At which pressure does the change in volume per atom of ScAuSn2O6 (Pmm2) reach −8.4 %, within 0.3 %? PET-MAD-S 1.6 calculations in UPET answer this. Only 2.5, 5, 7.5 and 10 GPa are available as settings for the runs.

At 5 GPa, the first result is −5.6 %. The value is too high, and with only one run the direction is open, so a second run is made at 10 GPa. Result: −8.4 %. The result is close enough to −8.4 %, and the search ends here.